Adjusting the strain along [010] under uniaxial stress to reach a target mean nearest-neighbour distance in AlGaAsP (Pm)

For AlGaAsP (Pm), the aim was to find the strain along [010] under uniaxial stress at which the mean nearest-neighbour distance reaches 2.3860 Å, to within 0.0020 Å. The calculations were made with PET-MAD-S 1.6 in UPET 0.3.1. Only the settings -4.5, -3, -1.5 and 0 % can be run, and no values in between.

The first run, at 0 %, gave 2.3973 Å. It is known that stretching a crystal usually moves its atoms apart. As the value was too high, the next run used -3 %, and the result was 2.3811 Å. On a straight line through the two latest runs, the target falls at about -2.1 %. The run at -1.5 %, the closest available, gave 2.3898 Å. I was not able to find a setting that reaches the target. The results for -3 % and -1.5 %, which are adjacent among the available settings, bracket 2.3860 Å without either being within the tolerance. The closest result is that of -1.5 %, 2.3898 Å. On a straight line between the two, the target would be reached at about -2.2 %.